**Share of Ga replaced by Al needed for a given Grüneisen parameter in GaSb (zinc blende)**

Target: a Grüneisen parameter of 0.56 ± 0.01 for GaSb (zinc blende). Setting varied: share of Ga replaced by Al. Method: PBEsol, run in VASP. Only the settings 0, 25, 50, 75 and 100 % are available for runs.

A first run at 100 % yields 0.49.

With the first run at the edge of the range already too low, the remaining candidates all lie on one side. The next is 50 %, with 0.62.

The last two runs give a linear estimate of about 73 %. At 75 %, the nearest available setting, the result is 0.56.

This lies within the tolerance of the target, so no further run is needed. Total: three runs.